Target ionisation energy: 5.9 eV, within 0.1 eV. Candidates: 14 films that contain phosphorus. Calculated one by one, PBE+D3(BJ), SIESTA. Structures were relaxed beforehand with a different method, PBE.

The table lists the band gap for each candidate. These values come from earlier calculations.

| candidate | crystal structure | film | band gap (eV) |
|---|---|---|---|
| In5As2P3(010) | Cm | 8.6 Å | 1.179 |
| AlGa2B2P5(11-20) | R3m | 7.2 Å | 0.962 |
| LiPN2(110) | I-42d | 6.4 Å | 2.969 |
| Al4InAs2P3(11-20) | R3m | 8.0 Å | 1.328 |
| Al2Ga3As4P(11-20) | R3m | 6.0 Å | 0.405 |
| AlGa2As2P(11-20) | P3m1 | 4.0 Å | 1.891 |
| AlGaPN(11-20) | R3m | 3.5 Å | 2.512 |
| Al4SbAsP2(010) | Cm | 6.1 Å | 0.165 |
| Ga2In3As3P2(11-20) | R3m | 8.4 Å | 1.218 |
| AlIn4As3P2(11-20) | R3m | 8.5 Å | 1.263 |
| Al3BP4(010) | Cm | 5.6 Å | 0.735 |
| In5As3P2(11-20) | R3m | 8.6 Å | 1.086 |
| Al3GaAs3P(11-20) | R3m | 4.0 Å | 1.982 |
| Al2GaAsP2(010) | Imm2 | 11.8 Å | 1.071 |

We pick using a trend seen before in films that contain phosphorus. Those with a larger band gap mostly have a higher ionisation energy. The trend is not assumed beyond films that contain phosphorus.

Started with In5As2P3(010). Got 5.0 eV.

Too low a result points to a larger band gap, and LiPN2(110), at 2.969 eV, is calculated next, yielding 5.9 eV.

That matches the target of 5.9 eV. This is the crystal we looked for.